Among 12 crystals of space group Cmcm, a crystal is sought whose minimum direct gap equals 0.8 eV to within 0.2 eV. Candidates are calculated one after the other with r2SCAN in VASP. The calculations were performed on structures relaxed beforehand with PBE. The following table gives the mean atomic mass of every candidate, which is known in advance.

| candidate | mean atomic mass (u) |
|---|---|
| Ta3N5 | 77 |
| MgSeO4 | 28 |
| Al2SiO5 | 20 |
| La3NbO7 | 57 |
| SrPbO3 | 69 |
| PbBiClO2 | 97 |
| TaNbO5 | 51 |
| MgTi2O5 | 25 |
| NaBF4 | 18 |
| CaMgF4 | 23 |
| CuBiSCl2 | 75 |
| NaHO | 13 |

In earlier results for crystals of space group Cmcm, the mean atomic mass and the minimum direct gap mostly move in opposite directions: a higher mean atomic mass goes with a smaller minimum direct gap. This is used to select candidates.

The first candidate is SrPbO3, whose minimum direct gap comes out as 1.1 eV.

Since the value is too high, a candidate with a higher mean atomic mass follows, namely CuBiSCl2 with 75 u. The calculation gives 0.8 eV.

This identifies the crystal sought, after two runs.